Tuning MgZnO2 (P3m1) to a target density by way of the pressure

For MgZnO2 (P3m1), the pressure is varied until the density is 4.53 g/cm³ within 0.01 g/cm³. Each run is a rigid-ion Morse calculation in LAMMPS. Calculations are available at 0, 2.5, 5, 7.5 and 10 GPa and at no other settings.

Starting at 5 GPa: 4.40 g/cm³.

Pressure raises the density. With the current value too low, that points to 7.5 GPa, which gives 4.47 g/cm³.

The last two runs give a linear estimate of about 9.6 GPa. Nearest available: 10 GPa, with 4.53 g/cm³.

The search ends with this run, as the result lies within the tolerance.